## Screening crystals with the spinel structure for a specified isotopically pure lattice thermal conductivity at 300 K

The question is which of 10 crystals with the spinel structure reaches an isotopically pure lattice thermal conductivity at 300 K of 17.6 W/(m K) to within 1.0 W/(m K). Candidates are calculated one after another with PBEsol in VASP. The transverse speed of sound of each candidate is known from earlier calculations and is listed below.

```
candidate  transverse speed of sound (km/s)
MgGa2O4                                3.88
In2CdS4                                2.17
Mg2SnO4                                3.70
ZnAl2O4                                4.75
Mg2SiO4                                5.79
ZnIn2O4                                2.99
Li2MoO4                                3.14
MgAl2Se4                               2.55
MgRh2O4                                2.83
CdAl2O4                                3.66
```

Within crystals with the spinel structure, the transverse speed of sound and the isotopically pure lattice thermal conductivity at 300 K have so far tended to rise together, those with a higher transverse speed of sound mostly having a higher isotopically pure lattice thermal conductivity at 300 K. This informs the selection.

1. ZnAl2O4 is calculated first, giving an isotopically pure lattice thermal conductivity at 300 K of 29.9 W/(m K).
2. This is too high, so a crystal with a lower transverse speed of sound is taken next: Mg2SnO4, with 3.70 km/s. It gives 26.5 W/(m K).
3. The result exceeds the target. The next candidate therefore has a lower transverse speed of sound: ZnIn2O4 (2.99 km/s), which gives 18.3 W/(m K).

That identifies the crystal in question, and the search stops here.